Calculations with r2SCAN+D3(BJ) in VASP 6.6.1 are used to find out at which thickness of a film with (10-10) faces the electron affinity of AlN (wurtzite) equals 2.673 eV, to within 0.010 eV. The crystal structures used here were relaxed beforehand with PBEsol. Only the settings 5.4, 8.1, 10.8 and 13.5 Å can be computed.

The starting point is 5.4 Å, and the result there is 2.890 eV. With the first run at the edge of the available settings already too high, the search can only continue in one direction. It proceeds to 8.1 Å, where the result is 2.830 eV. This is closer, but the target has not yet been reached. The next run continues in the same direction, at 10.8 Å, and gives 2.736 eV. The last step helped without going far enough, so the search goes on to 13.5 Å. There the result is 2.677 eV. This value matches 2.673 eV within the tolerance, which ends the search.